Using PBEsol in Quantum ESPRESSO, I looked for the pressure at which the mean nearest-neighbour distance of HfTi2VSi4 (Pmm2) equals 2.548 Å to within 0.001 Å. Only the following settings could be computed: 0, 2, 4 and 8 GPa.

The first calculation, at 4 GPa, comes out at 2.541 Å. So far the value was too low. It is well established that pressure usually brings the atoms closer together, so the next setting to try was 0 GPa, and it gave 2.555 Å.

Fitting a straight line to the last two runs points to about 2.0 GPa. The nearest setting, 2 GPa, gives 2.548 Å. This is within the tolerance, so the search is over.